The question is which of 15 crystals of space group Pmmn has a formation energy of −0.6105 eV/atom, within 0.0500 eV/atom. The formation energy is calculated with PBEsol in GPAW, one candidate at a time. The following values of the mean nearest-neighbour distance were calculated earlier. There is one per candidate.

| candidate | mean nearest-neighbour distance (Å) |
|---|---|
| Al4CuIr | 2.507 |
| HfMoN2 | 2.177 |
| CoSi | 2.330 |
| TiAl2 | 2.792 |
| HfNbN2 | 2.210 |
| ZrHfSi2 | 2.705 |
| Li2Al3Ag3 | 2.710 |
| NaCd | 3.128 |
| Cu2AgSn | 2.702 |
| LiCuAsCl | 2.369 |
| Cs3AuGe4 | 2.949 |
| NiSi | 2.341 |
| HfTaSi2 | 2.622 |
| Cs3AgGe4 | 2.944 |
| ZrTiSi2 | 2.607 |

Among crystals of space group Pmmn, a larger mean nearest-neighbour distance usually goes with a higher formation energy. The search uses this to pick the next candidate.

1. The first crystal tried is HfMoN2, with a formation energy of −1.2058 eV/atom.
2. The value is too low. The next crystal, ZrTiSi2, has a larger mean nearest-neighbour distance of 2.607 Å. The result is −0.6396 eV/atom.

This crystal reaches −0.6105 eV/atom within the tolerance. The search stops here.